**Adjustment of biaxial strain in the (001) plane to reach a set elastic constant C12 for Na2HgO2 (I4/mmm)**

This search determined the biaxial strain in the (001) plane at which the elastic constant C12 of Na2HgO2 (I4/mmm) equalled 33 GPa within 1 GPa, using PBEsol in Quantum ESPRESSO. The available settings were limited to -4.5, -3, -1.5 and 0 %, and no runs were made at other values.

At 0 %, the starting point, the result was 19 GPa. The first run, at an extreme setting, had fallen short of the target. With only one direction open, -1.5 % came next. Its result was 25 GPa. A straight line through the last two runs reached the target at about -3.5 %. The nearest available setting, -3 %, gave 33 GPa. With this value inside the tolerance, the search was complete after three runs.